The task is to find, among 8 crystals that contain lead, one whose effective electron mass is 4.030 mₑ, within 0.003 mₑ. Candidates are calculated one after another with LDA in SIESTA 5.4.2. All structures used here come from a prior relaxation with PBE+D3(BJ). The candidates and their band gap, as found in earlier calculations, are these:

| candidate | band gap (eV) |
|---|---|
| MgPbO2 (Amm2) | 0.661 |
| Nb2PbBi2O9 (I4/mmm) | 1.207 |
| Nb2PbSb2O9 (I4/mmm) | 1.085 |
| Cd3Pb5O8 (Imm2) | 1.235 |
| SnPbP2 (R3m) | 0.352 |
| Nb2PbAs2O9 (I4/mmm) | 1.154 |
| Si2GePb3Cl18 (R32) | 2.062 |
| MgPbSeS (P3m1) | 0.325 |

Among crystals that contain lead, a larger band gap has mostly gone with a larger effective electron mass in earlier results, and this guides which candidate we try. We start with MgPbSeS. Its effective electron mass comes out as 0.252 mₑ. That's too low, so next is a crystal with a larger band gap: Cd3Pb5O8, at 1.235 eV. It gives 0.445 mₑ. The result is below the target, which points to a crystal with a larger band gap. For Si2GePb3Cl18, with a band gap of 2.062 eV, the value obtained is 4.029 mₑ. The value is within the tolerance, so the search ends with this crystal after three runs.